The search concerns Al2Cu (I4/mcm): which share of Cu replaced by Ta gives a distance to the site's neighbours of 2.641 Å, within 0.006 Å? It is carried out with r2SCAN in the unnamed code. Only the settings 0, 6.25, 12.5 and 25 % can be used for runs.

At 25 %, the first result is 2.688 Å.

An extreme setting was used first and produced a result above the target. Only one side of the range is left to search. 6.25 % gave 2.642 Å.

The target of 2.641 Å is met within the tolerance. The search is complete after two runs.